This search uses SCAN in VASP to calculate the effective hole mass of 12 crystals that contain tin, one at a time, until one comes to 2.680 mₑ within 0.100 mₑ. Here is the band gap for each candidate, taken from earlier calculations.

| candidate | structure | band gap (eV) |
|---|---|---|
| ScAuSn | half-Heusler | 0.4 |
| ThNiSn | half-Heusler | 0.4 |
| SnO2 | I4_1/amd | 2.2 |
| Si2SnPbO8 | Cmmm | 1.4 |
| Ba3SnO4 | Amm2 | 2.0 |
| SnSiO4 | Pmn2_1 | 2.8 |
| HfSnO3 | P4mm | 1.7 |
| HfSn3O8 | P-42m | 2.4 |
| HfSnO4 | P-4m2 | 2.6 |
| LaTaSn2O6 | Fm-3m | 1.5 |
| BaZr2SnO6 | Amm2 | 3.6 |
| KSnAs | P6_3mc | 0.6 |

Among crystals that contain tin, a larger band gap has mostly gone with a larger effective hole mass in earlier results. That is used here to pick candidates.

For the first candidate, Ba3SnO4, the calculated effective hole mass is 0.704 mₑ. That is too low, so a crystal with a larger band gap is next: BaZr2SnO6, whose band gap is 3.6 eV. It gives 2.743 mₑ. That matches 2.680 mₑ closely enough, so this crystal is the one.